To find a crystal among 13 crystals of space group Pm that contain lead with a maximum zone-centre phonon frequency without LO shift of 362.90 cm⁻¹ (within 30.00 cm⁻¹), candidates were calculated one after another at the MACE-MPA-0 level using MACE.

For each candidate, the table below gives the volume per atom obtained in earlier calculations.

| candidate | volume per atom (Å³) |
|---|---|
| Ti2SnPb3O9 | 14.716 |
| Si2SnPbO8 | 10.724 |
| Ge3Sn4Pb | 31.333 |
| Si4GePbN8 | 12.005 |
| Mg2In2HgPb | 25.425 |
| CdPbTe2O6 | 16.916 |
| BaHf2PbO6 | 14.768 |
| Si5Ge5Pb2 | 24.756 |
| Zr2HfPb3O9 | 15.039 |
| SiGePbN4 | 13.867 |
| Ba2SrPb3O9 | 16.310 |
| Si5PbN8 | 11.582 |
| BaZr2PbO6 | 15.378 |

The choice among the candidates is guided by earlier results for crystals of space group Pm that contain lead, in which a larger volume per atom mostly came with a lower maximum zone-centre phonon frequency without LO shift.

A first calculation for Ba2SrPb3O9 gives 575.48 cm⁻¹.

As the result is too high, Si5Ge5Pb2 was taken next because of its larger volume per atom, 24.756 Å³, and it gives 368.77 cm⁻¹.

This crystal is therefore the one that was looked for, and the search ends after two runs.